The goal is a minimum direct gap of 1.96 eV for ScAlN2 (P-6m2), within 0.01 eV. The setting varied is the shear strain between [1-100] and [0001]. Calculations use PW91 in PySCF 2.15.1. The calculations start from structures that had already been relaxed with LDA. Calculations are restricted to the settings 0, +1.5, +3 and +4.5 %.

The starting setting is +3 %. The calculated value there is 2.00 eV. This value is too high. A single run does not show which direction lowers it. A second run is therefore made at +4.5 %. It gives 1.96 eV. This value lies within the tolerance. The search is complete after two runs.